At which pressure does the lattice parameter a of GePb4C3 (P-4m2) reach 3.77 Å, within 0.01 Å? This is determined here through PBEsol calculations in VASP. Results can be obtained at 0, 2, 4 and 6 GPa. Intermediate or additional settings are not available.

A first calculation is made at 0 GPa, with the result 3.84 Å. At this stage the result is too high. It is known that pressure usually shortens the lattice parameters. The search therefore moves to 4 GPa, where the value is 3.77 Å. With 3.77 Å at 4 GPa, the requirement is satisfied. In all, two runs were made.